# Finding the number of layers that gives SiS2 (P4_2/nmc) a target electron affinity

The electron affinity of SiS2 (P4_2/nmc) depends on the number of layers, and RPBE+D3 runs in PySCF are used to find where it reaches 3.89 eV, within 0.01 eV. The crystal structures were relaxed beforehand with a different method, r2SCAN+D3(BJ). Calculations can be performed at 1, 2, 3 and 4 layers only.

Starting at 1 layer, the run returns 3.77 eV. With the first run at an end of the range and its value too low, only one direction is left to explore. The workflow continues with 3 layers: 3.96 eV.

Between 1 layer and 3 layers the result crosses the target, so 2 layers is tried next and gives 3.89 eV. The target of 3.89 eV is met within the tolerance after three runs.